Which of 12 crystals of space group Cc has a mean nearest-neighbour distance of 2.444 Å, within 0.020 Å? The mean nearest-neighbour distance is calculated with r2SCAN in the unnamed code, one candidate at a time.

For guidance, the mean atomic mass of each candidate is given here.

| candidate | mean atomic mass (u) |
|---|---|
| In2S3 | 65.2 |
| Ga3AsP2 | 57.7 |
| Cs3La3Si2I4 | 114.9 |
| ScBS2O | 27.2 |
| In2SeS2 | 74.5 |
| Si2Ge3Sn | 65.5 |
| MgAg2SnTe3S | 96.7 |
| MgZnTeSe | 74.1 |
| ZnBeCdTe3 | 94.9 |
| Cu2SiSe3 | 65.3 |
| PdPt3Si4 | 100.5 |
| AlGa2Cd3Bi3Te3 | 126.1 |

For crystals of space group Cc, earlier results show mean atomic mass and mean nearest-neighbour distance mostly rising together. A higher mean atomic mass therefore points to a larger mean nearest-neighbour distance.

1. The first candidate is Ga3AsP2, with a mean nearest-neighbour distance of 2.373 Å.
2. Below the target. Next is In2S3, whose mean atomic mass is higher at 65.2 u, giving 2.442 Å.

This is the crystal the search was looking for.